### Crystals that contain vanadium: selection by bulk modulus

Search among 11 crystals that contain vanadium for a bulk modulus of 158 GPa (tolerance 3 GPa). Each candidate run separately, MACE-MPA-0 in MACE 0.3.16. Earlier calculations give the following formation energy for the candidates.

| candidate | formation energy (eV/atom) |
|---|---|
| V3MoSi2 (Fmm2) | -0.409 |
| Ta3Nb4VC4 (P3m1) | -0.555 |
| Ta2VCN2 (Pm) | -0.652 |
| TaVN2 (P-6m2) | -0.952 |
| VCo6Si6 (P6/mmm) | -0.457 |
| HfNb2VN4 (Pmm2) | -1.173 |
| ZrTiVN3 (P3m1) | -1.473 |
| Ta2Nb3VN6 (P3) | -0.931 |
| Ti4V4CN7 (Amm2) | -1.338 |
| TaV3C4 (P-6m2) | -0.306 |
| V13Cu3 (P4/mmm) | 0.068 |

For crystals that contain vanadium, earlier results give a trend: where the formation energy is higher, the bulk modulus is mostly lower. The choice of candidates follows this.

Ta2VCN2 first. Result 215 GPa. Too high, so the search moves to a higher formation energy. V13Cu3, with 0.068 eV/atom, gives 160 GPa. That meets the target of 158 GPa, so this crystal is the one looked for. Stopped after two runs.